Tuning the band gap of MgO (rock salt) by pressure

Calculations with PBEsol in the unnamed plane-wave code are used to determine the pressure at which MgO (rock salt) has a band gap of 4.90 eV, within 0.03 eV. Runs can be carried out at -2, -1, 0, 0.3, 0.7, 1.5, 3, 5, 7.5 and 10 GPa, and at no other settings.

The search begins at 10 GPa, where the result is 5.18 eV. Because the opening run at the extreme end of the range already produced a value above the target, the search could move in one direction only. At 0.7 GPa the result was 4.66 eV. Drawing a straight line through the two most recent results puts the target near 4.99 GPa. The closest setting that can be used, 5 GPa, yields 4.91 eV. With this value inside the tolerance, no further runs are needed.